Volume per atom of CdS (zinc blende) as a function of pressure

The search determines the pressure at which the volume per atom of CdS (zinc blende) reaches 23.3 Å³ to within 0.1 Å³, using PET-MAD-S 1.6 calculations in UPET 0.3.1. The computed data cover only the settings 0, 2, 4, 6 and 8 GPa.

Initially, at 0 GPa, the value is 25.4 Å³. The result is too high, and because pressure lowers the volume per atom, the correction points toward 4 GPa. The run there gives 23.9 Å³. A straight line through the last two runs reaches the target at about 5.6 GPa, and the nearest available setting, 6 GPa, gives 23.3 Å³. The result matches the target of 23.3 Å³ within the tolerance, so the search ends after three runs.

A complete list of the runs, in the order made, follows.

```
pressure (GPa)  volume per atom (Å³)
0                               25.4
4                               23.9
6                               23.3
```